Sought: a crystal among 11 crystals that contain indium whose maximum zone-centre phonon frequency without LO shift is 1136.64 cm⁻¹, within 10.00 cm⁻¹. The maximum zone-centre phonon frequency without LO shift is obtained with optB88-vdW in SIESTA, for one candidate at a time.

Listed below, for each candidate, is the mean nearest-neighbour distance as obtained in earlier calculations.

| candidate | structure | mean nearest-neighbour distance (Å) |
|---|---|---|
| GaInN2 | R-3m | 2.233 |
| ScInN2 | R-3m | 2.289 |
| InAg3 | Cu3Au type | 3.003 |
| Ga3InSe2S2 | P3m1 | 2.499 |
| InCuCl4 | C2/m | 2.560 |
| ScInN2 | P4/mmm | 2.307 |
| InN | wurtzite | 2.195 |
| In2SbP | P3m1 | 2.678 |
| InBN2 | R3m | 1.725 |
| GaInS2 | P-6m2 | 2.486 |
| GaInAs2 | P3m1 | 2.553 |

In the earlier results for crystals that contain indium, the maximum zone-centre phonon frequency without LO shift was mostly lower for crystals whose mean nearest-neighbour distance is larger. This trend guided the order in which candidates were examined.

The first candidate is InAg3, and its maximum zone-centre phonon frequency without LO shift comes out as 151.53 cm⁻¹. Since the value is too low, a candidate with a smaller mean nearest-neighbour distance is chosen. InBN2 (1.725 Å) gives 1133.88 cm⁻¹. The target 1136.64 cm⁻¹ is thereby met, so this crystal was taken as the one looked for.